Finding the strain along [001] under uniaxial stress that gives ZnO (zinc blende) the transverse strain we want

So, for ZnO (zinc blende): which strain along [001] under uniaxial stress brings its transverse strain to 0.84 %, to within 0.08 %? We'll work it out with Tersoff, using LAMMPS 22 Jul 2025. We can only run it at -2, -1, +1 and +2 %, so those are the settings to pick from.

At +1 %, the result is -0.36 %. The value so far is too low, and we know that a crystal that is stretched in one direction usually shrinks across it. That points us to -1 %, which gives 0.40 %. A straight line through the last two runs hits the target at about -2.2 %. The nearest setting we can use is -2 %, which gives 0.83 %. So we're within the tolerance, and that ends the search.

Here are all the runs from above, in the order we did them.

```
strain (%)  transverse strain (%)
1                           -0.36
-1                           0.40
-2                           0.83
```